We look for a crystal with a volume per atom of 14.53 Å³, within 0.30 Å³, among 10 crystals of two elements, calculating one candidate after another with PBE+D3(BJ) in the unnamed code.

The mean atomic mass of each candidate is already known, and is listed below.

```
candidate     structure  mean atomic mass (u)
GaCo          CsCl type                  64.3
SnSe              P-6m2                  98.8
CoSi              P2_13                  43.5
WSi2             P6_222                  80.0
Mo3Si             Pm-3n                  79.0
MgO           rock salt                  20.2
Li2O       antifluorite                  10.0
ScRu3        Cu3Au type                  87.0
CeO2          CdI2 type                  57.4
HgF2          CdI2 type                  79.5
```

Previous results for crystals of two elements suggest a useful rule: where the mean atomic mass is higher, the volume per atom is mostly larger too. The search makes use of this.

1. Beginning with HgF2, we obtain a volume per atom of 15.90 Å³.
2. Since the value is above the target, a crystal with a lower mean atomic mass comes next. GaCo, whose mean atomic mass is 64.3 u, yields 11.57 Å³.
3. Joining the last two results with a straight line gives a mean atomic mass of about 74.7 u for the target, and among the remaining crystals Mo3Si (79.0 u) lies nearest. Its result is 14.33 Å³.

This crystal is the one the search set out to find.